Let us find, among 12 crystals of space group F-43m, one whose mean nearest-neighbour distance is 2.728 Å within 0.050 Å. We calculate the candidates one by one with PET-MAD-S 1.6 in UPET 0.3.1. We already know the mean atomic mass of every candidate, as listed below.

| candidate | mean atomic mass (u) |
|---|---|
| LiCd2Ge | 76 |
| BaAlAuH6 | 41 |
| LiIn2Ag | 86 |
| In2AuBi | 159 |
| BaLaAg4 | 118 |
| LiIn2Cd | 87 |
| TiSiO4 | 23 |
| BaAlCuH6 | 26 |
| Cu2AgSn | 88 |
| CsNaGeBr6 | 79 |
| BaAlAgH6 | 31 |
| KLaTiNbO6 | 41 |

This trend holds for crystals of space group F-43m in earlier results: a higher mean atomic mass mostly comes with a larger mean nearest-neighbour distance. It helps us decide which candidate to try. As a first try we take BaLaAg4. The calculated mean nearest-neighbour distance is 3.111 Å. That's above the target. Next is Cu2AgSn, whose mean atomic mass is lower at 88 u, and it gives 2.739 Å. So this crystal is the one we were looking for.